Question: at which share of Ge replaced by C does the volume per atom of Si7Ge4Sn3 (Cm) reach 19.7 Å³, within 0.3 Å³? Answered by calculations with PET-MAD-S 1.6 in UPET 0.3.1. Settings that can be run are limited to 0, 25, 50 and 75 %.

At 0 % the first run gives 23.7 Å³.
The starting setting was the end of the available range, and its value was too high. The search can move in one direction only. Next: 25 %, giving 21.8 Å³.
A straight line through the last two runs reaches the target at about 53 %. Nearest available setting 50 %: 19.9 Å³.
That meets the target 19.7 Å³ within tolerance. Search stopped after three runs.